The task was to find the biaxial strain in the (010) plane that brought the density of SnS (Pnma) to 5.171 g/cm³, within 0.010 g/cm³. Each run was an r2SCAN calculation done in VASP. We could only run calculations at -3.6, -2.4, -1.2 and 0 %, so we limited the search to these settings.

We started at -2.4 % and got 5.079 g/cm³. We were too low at this stage. Since stretching a crystal usually lowers its density, we moved to -3.6 %, on the side that should correct this. That run gave 5.167 g/cm³. This met the target of 5.171 g/cm³ within the tolerance, so we stopped.